The aim was to find the strain along [1-100] under uniaxial stress for which ScB2 (P6/mmm) has a mean nearest-neighbour distance of 2.041 Å, to a tolerance of 0.001 Å. Calculations were carried out with MACE-MPA-0 in MACE. Runs are available at -1.5, -1, -0.5 and 0 % and at no other settings.

An initial calculation at 0 % returned 2.049 Å. The current result was too high, and given that stretching a crystal usually moves its atoms apart, the appropriate next setting was −0.5 %. This run returned 2.041 Å. With this value inside the tolerance, the search was concluded.